Our goal here is an electron affinity of 4.0 eV for MoTeSe (single layer), within 0.1 eV. We vary the biaxial strain in its plane and calculate each setting with HSE06@PBE in GPAW 26.7.0. We don't relax the structures in these runs. That step uses r2SCAN, a different method, and happens first. The runs are limited to 0, +1.2, +2.4 and +3.6 %, and nothing in between.

At 0 %, our first calculation gives 3.5 eV. Starting at an end of the range, we get a value that is too low. That leaves one direction to search in. +1.2 % comes next and gives 3.6 eV. The value moves toward the target without reaching it. We step further to +2.4 % and get 3.8 eV. A straight line through the last two runs hits the target at about +3.6 %. The nearest setting we can use is +3.6 %, and it gives 4.0 eV. We are within the tolerance now, so we can stop. In total it takes four runs.